This report tracks a search: we vary the biaxial strain in the (001) plane for ScTaMo2 (P2/m) until its Fermi velocity reaches 4.300 ×10⁵ m/s within 0.020 ×10⁵ m/s, calculating with PBE in CP2K 2026.2. We restrict the search to -2, -1, 0, +1 and +2 %, since the setup allows runs at these settings only.

The first result is 4.200 ×10⁵ m/s, at 0 %.

Since the value is too low and one point gives no direction, we make a second run at +1 %. It yields 4.098 ×10⁵ m/s.

By a linear estimate, the target lies at about -1.0 %. The run at -1 %, the nearest available setting, gives 4.305 ×10⁵ m/s.

This lies within the tolerance, and the search closes after three runs.